Finding the pressure that gives BeSe (zinc blende) a chosen density

For BeSe (zinc blende), the question is which pressure brings the density to 4.65 g/cm³ within 0.02 g/cm³. Calculations with GFN1-xTB in tblite were used to find out. For this part of the report, the only settings that could be modelled were 0, 4, 8 and 12 GPa.

The search began with a run at 0 GPa, giving 4.29 g/cm³. It is known that pressure raises the density. As the result up to this point was too low, this pointed towards 8 GPa, which gave 4.64 g/cm³. The result is within the tolerance of the target, so the search finished after two runs.